**Locating a target elastic constant C11 within crystals of space group P31m**

Target: elastic constant C11 of 250.7 GPa, tolerance 20.0 GPa. Candidates: 12 crystals of space group P31m. Method: PET-OMat-S. Program: UPET. Calculations are made one candidate at a time.

For each candidate, the mean nearest-neighbour distance from earlier calculations is as follows.

```
candidate	mean nearest-neighbour distance (Å)
Cd5HgSeS5	2.5827
Al6AsN5	1.9517
Ta2WMo3C3N3	2.1732
Ta2Nb3WC3N3	2.1963
Zn3Hg3TeSe3S2	2.5030
Al5GaP2N4	1.9847
In6AsN5	2.2246
Ga6AsN5	2.0174
TaSi5C6	1.9094
GaIn5N6	2.0931
Al3GaB2N6	1.7148
In5BN6	1.9261
```

For crystals of space group P31m, earlier results indicate that mean nearest-neighbour distance and elastic constant C11 mostly move in opposite directions: a larger mean nearest-neighbour distance goes with a lower elastic constant C11. This relation is used to select candidates.

1. Candidate 1: In6AsN5. Calculated elastic constant C11: 166.7 GPa.
2. The value is too low. GaIn5N6, with its smaller mean nearest-neighbour distance of 2.0931 Å, is calculated next and yields 212.8 GPa.
3. Joining the last two results by a straight line gives a mean nearest-neighbour distance of about 1.9850 Å for the target. The closest candidate left is Al5GaP2N4, at 1.9847 Å, which yields 238.5 GPa.

The search is complete: the crystal sought has been identified after three runs.